# Matching a desired minimum direct gap within a set of crystals that contain aluminium

We look for a crystal among 10 crystals that contain aluminium whose minimum direct gap is 0.254 eV, to within 0.050 eV. Each candidate is calculated in turn with PBE+D4, using CP2K 2026.2.

Previous calculations have established the formation energy of each candidate. These values are collected here.

| candidate | formation energy (eV/atom) |
|---|---|
| AlGaAg2O4 (Pc) | -1.555 |
| Al3SbAs2 (Cm) | -0.274 |
| Al7GaAs8 (Pm) | -0.420 |
| AlGa7As7P (Cm) | -0.325 |
| AlGaSbP (R3m) | -0.224 |
| AlGa2Sb3 (P3m1) | -0.093 |
| AlGa2Sb3 (P6_3mc) | -0.091 |
| Al2PN (Pmc2_1) | -0.904 |
| Al2AsP (P-4m2) | -0.510 |
| Al3SbP2 (P3m1) | -0.362 |

Earlier results for crystals that contain aluminium show that those with a higher formation energy mostly have a smaller minimum direct gap. This guides the choice of the next candidate.

The first candidate is AlGa7As7P, and its minimum direct gap comes out as 0.619 eV. The result lies above the target. We therefore move to a higher formation energy and calculate AlGa2Sb3 (P3m1) (-0.093 eV/atom), which yields 0.256 eV. Since this is within the tolerance of the target, no further crystals need to be examined.